# Screening single layers by electron affinity

Search among 9 single layers for an electron affinity of 4.27 eV within 0.10 eV, calculating one candidate at a time with HSE06@PBE in GPAW 26.7.0. Before these runs, each structure was relaxed with rev-vdW-DF2. The band gap of each candidate is known from earlier calculations.

```
candidate  band gap (eV)
MgCl2              7.441
PbCl2              4.055
TlI                3.407
TlF                4.563
MoCl3              1.654
MoO3               3.234
BN                 5.652
PbI2               3.255
PbBr2              3.661
```

Earlier results for single layers show that those with a larger band gap mostly have a smaller electron affinity. This guides the choice.

First candidate: TlF, electron affinity 2.02 eV. That is too low, so the next candidate has a smaller band gap: MoCl3, with 1.654 eV. It gives 4.26 eV. This is the crystal sought, found after two runs.